We look for the biaxial strain in the (0001) plane at which VMnB2O6 (R-3) has a volume per atom of 9.19 Å³, within 0.02 Å³. All runs use PBE in the unnamed code. Calculations can be run at -1.2, 0, +1.2 and +2.4 % and at no other settings.

Run 1 at 0 % gives 9.31 Å³.

So far the result is too high, and stretching a crystal usually gives it more volume. The search therefore moves to −1.2 %, giving 9.18 Å³. The target, 9.19 Å³, is met within tolerance. Search complete.